In this section I look for the biaxial strain in the (0001) plane that brings the strain normal to the plane of TaNbAg2O6 (R3) to -1.52 %, within 0.30 %, with calculations done in GPAW 26.7.0 at the PBEsol level. Only the settings -3, -1.5, +1.5 and +3 % were available for the runs.

At -3 %, the first calculation gives 3.48 %. It is known that a crystal that is stretched in a plane usually gets thinner across it. As the current value was too high, this pointed towards +1.5 %, and that run returned -1.63 %. That is within the tolerance, so this run concluded the search.